The question was at which pressure the change in volume per atom of Al2GaInN4 (I-4) reaches −4.9 %, to within 0.2 %. I've tried to answer it with PBEsol calculations in the unnamed code. We can run at 2.5, 5, 7.5 and 10 GPa, but not at anything in between or beyond those.

I started at 7.5 GPa, which gave −3.8 %.

Since the result is above the target and one run says nothing about the direction, I ran a second calculation at 10 GPa, which came to −4.9 %.

This meets the target of −4.9 %. The answer is therefore 10 GPa, with −4.9 %, found in two runs.